## A target density among crystals that contain copper

A density of 7.804 g/cm³, within 0.200 g/cm³, is the target for a search among 11 crystals that contain copper. Each candidate is calculated in turn with PBE in VASP 6.6.1. The mean atomic mass is already known for each candidate and is listed below.

```json
[
  {"candidate": "Cu5Mo (P4/nmm)", "mean atomic mass (u)": 68.95},
  {"candidate": "CuS3 (P4/mmm)", "mean atomic mass (u)": 39.93},
  {"candidate": "CuO2 (P6/mmm)", "mean atomic mass (u)": 31.85},
  {"candidate": "NaCuH2 (P-6m2)", "mean atomic mass (u)": 22.14},
  {"candidate": "CuO (Pmma)", "mean atomic mass (u)": 39.77},
  {"candidate": "AlCu6 (P4mm)", "mean atomic mass (u)": 58.32},
  {"candidate": "Na3CuBi (Pm-3m)", "mean atomic mass (u)": 68.30},
  {"candidate": "Al2Cu (P6_3/mmc)", "mean atomic mass (u)": 39.17},
  {"candidate": "Na16Cu (Amm2)", "mean atomic mass (u)": 25.38},
  {"candidate": "Cd3CuO (P1)", "mean atomic mass (u)": 83.36},
  {"candidate": "CuPd2F (I4/mmm)", "mean atomic mass (u)": 73.85}
]
```

Earlier results for crystals that contain copper show that those with a higher mean atomic mass mostly have a higher density. For crystals that contain copper, this is used to guide the choice. The first candidate is AlCu6, with a calculated density of 7.227 g/cm³. A higher mean atomic mass is sought because the last value is too low. The candidate Na3CuBi (68.30 u) is taken and gives 2.681 g/cm³. A step away from the target is seen for Na3CuBi, against the rule of thumb. The mean atomic mass is thus not all that matters. The search is resumed. With the result too low, Cd3CuO is calculated next, as its mean atomic mass of 83.36 u is higher. The value obtained is 8.015 g/cm³. A lower mean atomic mass is sought because the last value is too high. The candidate CuPd2F (73.85 u) is taken and gives 7.901 g/cm³. This result is close enough to 7.804 g/cm³, and the crystal is taken as the one sought. In total, four runs were made.